# Selection of a crystal with a given electron affinity from films with (010) faces

An electron affinity of 4.5 eV, within 0.1 eV, is looked for among 11 films with (010) faces. Candidates are calculated singly with PBE in GPAW.

The band gap of each candidate, known from earlier calculations, is listed in the table below.

| candidate | crystal structure | film | band gap (eV) |
|---|---|---|---|
| Na3ScCl6(010) | P2_1/c | 7.2 Å | 3.655 |
| YAl3N4(010) | Cm | 8.2 Å | 1.893 |
| ScInS3(010) | Cm | 7.6 Å | 1.506 |
| Ga3InAs4(010) | Cm | 4.1 Å | 1.812 |
| TiTaO4(010) | Cmmm | 3.4 Å | 0.289 |
| Ge2SiN4(010) | P2_1/m | 6.1 Å | 1.240 |
| Al2SbP(010) | Cm | 10.4 Å | 0.759 |
| Ca4TeCI2(010) | C2/m | 4.2 Å | 1.022 |
| Al3Ga2Sb5(010) | Cm | 8.8 Å | 0.769 |
| ZnCdHgTe3(010) | Imm2 | 4.6 Å | 1.586 |
| ZnCdHg2S4(010) | Cm | 10.3 Å | 1.119 |

Previous calculations on films with (010) faces mostly show a smaller electron affinity for those with a larger band gap. The search was guided accordingly. Al3Ga2Sb5(010) is calculated first, and its electron affinity comes out as 4.0 eV. With the result below the target, TiTaO4(010) is calculated next, as its band gap of 0.289 eV is smaller. This yields 5.2 eV. The linear estimate from the last two results is a band gap of about 0.569 eV. The remaining candidate nearest to that is Al2SbP(010), at 0.759 eV, and it gave 4.5 eV. This crystal is therefore the one that was sought, and the search ends after three runs.